# Locating a specified effective electron mass among crystals of four elements

This memo records a search among 12 crystals of four elements for an effective electron mass of 0.297 mₑ within 0.030 mₑ, calculating one candidate at a time with LAK in VASP. Structural relaxation was done separately, with r2SCAN, prior to these calculations.

Known minimum direct gaps of the candidates, from earlier calculations, are as follows.

```
candidate   structure  minimum direct gap (eV)
Al2GaIn5N8         Cm                    1.245
TiCd2SnO6          R3                    3.169
Na3LiZn2S4       Imm2                    2.493
In4TeSe2S        Fmm2                    0.398
CsAuC2N2          R-3                    3.660
BaSrSb2O6          Cm                    2.262
Al3Ga2As4P       Imm2                    2.032
SiGeSnS6           Cc                    2.632
SnPb4Se2S3       I4mm                    0.367
MgSc2HfO6        Imm2                    3.720
AlInCdTe4         I-4                    2.018
La2TaNbO8          P2                    4.264
```

For crystals of four elements, earlier results show that those with a larger minimum direct gap mostly have a larger effective electron mass. The next candidate is chosen on this basis. TiCd2SnO6 is calculated first. Its effective electron mass is 0.371 mₑ. The last value is too high. Moving to a smaller minimum direct gap, the next candidate is SiGeSnS6, with 2.632 eV. It gives 0.667 mₑ. The value for SiGeSnS6 is further from the target than before, which the rule of thumb does not predict. Other factors besides the minimum direct gap apply, and the search proceeds. Since the value exceeds the target, Al3Ga2As4P is chosen next for its smaller minimum direct gap of 2.032 eV. Result: 0.236 mₑ. Since the value falls short of the target, BaSrSb2O6 is chosen next for its larger minimum direct gap of 2.262 eV. Result: 0.317 mₑ. Result accepted: BaSrSb2O6, with 0.317 mₑ. This meets the target of 0.297 mₑ after four runs.